This search seeks the biaxial strain in the (010) plane for which the mean nearest-neighbour distance of Ti3NbO8 (Pmm2) equals 1.8736 Å within 0.0006 Å. All runs are PBE calculations in VASP. Only the settings -2.4, -1.2, 0, +1.2 and +2.4 % are available for calculation.

At 0 %, the first run yields 1.8826 Å. The search has so far given a value that is too high. We used the fact that stretching a crystal usually moves its atoms apart to choose the next setting. That setting is -1.2 %. The result is 1.8782 Å.

From a straight line through the last two results, the target lies at about -2.5 %. The next run is at -2.4 % and gives 1.8736 Å. The deviation from 1.8736 Å is within the tolerance. In total, the search took three runs.

Every run described above appears in the table below, listed in the order it was made.

```
strain (%)  mean nearest-neighbour distance (Å)
0                                        1.8826
-1.2                                     1.8782
-2.4                                     1.8736
```